We look for a crystal with a maximum zone-centre phonon frequency without LO shift of 350.3 cm⁻¹, allowing 10.0 cm⁻¹, among 10 crystals of space group P3m1. One candidate at a time is calculated with MACE-MPA-0+D3(BJ) in MACE.

Previous calculations provide the mean nearest-neighbour distance of each candidate. They are listed in the table below.

| candidate | mean nearest-neighbour distance (Å) |
|---|---|
| SiGe2SnO8 | 1.696 |
| WMoTe2Se2 | 2.607 |
| AlGa2AsP2 | 2.368 |
| GaIn3Se2S2 | 2.559 |
| AlIn2AsP2 | 2.495 |
| AlGaSeS | 2.391 |
| Cd3TeSe2 | 2.688 |
| In4SbAs2P | 2.637 |
| Ga7InSe8 | 2.480 |
| HgZnTe2 | 2.720 |

To choose among the candidates, we use what earlier results for crystals of space group P3m1 show: a larger mean nearest-neighbour distance mostly comes with a lower maximum zone-centre phonon frequency without LO shift.

We begin with HgZnTe2. Its maximum zone-centre phonon frequency without LO shift comes out as 168.4 cm⁻¹.

Since the result lies below the target, we turn to a crystal with a smaller mean nearest-neighbour distance. This is AlIn2AsP2, at 2.495 Å, and it gives 372.9 cm⁻¹.

Joining the last two results by a straight line, the target falls at a mean nearest-neighbour distance of roughly 2.520 Å. Among those left, GaIn3Se2S2 with 2.559 Å is nearest, and its result is 283.2 cm⁻¹.

After three runs, the search ends without a match. The results so far and the rule that guided the search place the wanted crystal at a mean nearest-neighbour distance between 2.495 Å and 2.559 Å, yet none of the untried candidates falls in that range. The closest result was that of AlIn2AsP2, at 372.9 cm⁻¹.